In this section, 13 crystals of space group P2/m that contain aluminium were searched for one with a formation energy of -0.37 eV/atom to within 0.07 eV/atom. The runs were made one after another with LDA in VASP 6.6.1.

Already known for all candidates was the mean atomic mass, as shown in the following table.

```
candidate   mean atomic mass (u)
YAlGa2N4                    38.9
YScAl2N4                    30.5
CeAlGaCu3                   71.2
Sc2AlInN4                   36.0
YAlIn2N4                    50.2
TiTaAl4                     56.1
AlInCu2O4                   41.6
Al5Ag                       40.5
AlCdS2Cl                    47.8
YSc2AlN4                    32.7
Sc8AlInN10                  32.1
Al5Cu                       33.1
Al7Co2Ni5                   42.9
```

Among crystals of space group P2/m that contain aluminium, a higher mean atomic mass had mostly gone with a higher formation energy in earlier results. The choice of candidates followed this trend.

A first calculation, for AlInCu2O4, gave a formation energy of -1.85 eV/atom.

Too low a value led to TiTaAl4, whose mean atomic mass of 56.1 u was higher. The calculation gave -0.36 eV/atom.

With this, the crystal in question had been found, and the search concluded.